Finding the biaxial strain in the (100) plane that gives Ge4Sn4Te7Se (Cm) the desired density

The aim here is to find the biaxial strain in the (100) plane at which the density of Ge4Sn4Te7Se (Cm) reaches 6.300 g/cm³ within 0.006 g/cm³, using PBEsol calculations in SIESTA 5.4.2. Runs are available at -2.25, -1.5, -0.75 and 0 % and at no other settings, which means the setting in question can only be one of these.

The first run, at 0 %, gives 6.262 g/cm³. It is known that stretching a crystal usually lowers its density. With the current value too low, this pointed the search toward -1.5 %, and the run there gave 6.341 g/cm³. From a straight line through the last two runs, the target should be reached at about -0.72 %. The next run is therefore made at -0.75 %, the nearest setting available, and gives 6.301 g/cm³. This lies within the tolerance, so the search ends here after three runs.